Out of 10 crystals that contain sulfur, which has an electronic permittivity of 5.2, within 0.2? I computed candidates one after another with PBE in the unnamed plane-wave code. Previous calculations provide the minimum direct gap for each candidate, listed below.

\begin{tabular}{lr}
\hline
candidate & minimum direct gap (eV) \\
\hline
BaS (rock salt) & 2.35 \\
Al2S3 (P6\_1) & 3.25 \\
Al3GaS6 (R3) & 2.07 \\
NaBiS2 (R-3m) & 1.62 \\
ZnBe3TeSe2S (Cm) & 1.75 \\
RbK5S6 (Amm2) & 1.73 \\
ZnS (wurtzite) & 2.08 \\
NaLi2Bi3S6 (C2/m) & 1.48 \\
ZnS (zinc blende) & 2.01 \\
CaSO4 (F-43m) & 4.97 \\
\hline
\end{tabular}

Among crystals that contain sulfur, those with a larger minimum direct gap have mostly had a lower electronic permittivity in earlier results. That guides which candidate to try. First candidate ZnS (zinc blende), result 5.9. Since the value is too high, the next candidate is BaS, whose minimum direct gap is larger (2.35 eV). Result: 4.7. A straight line through the last two results puts the target at a minimum direct gap of about 2.21 eV. Closest among those left is ZnS (wurtzite) (2.08 eV), which gives 5.9. Short answer: no hit. If the results so far and the search rule hold, the wanted crystal should have its minimum direct gap between 2.08 eV and 2.35 eV, and the untried candidates all lie outside that range. Closest result: BaS with 4.7.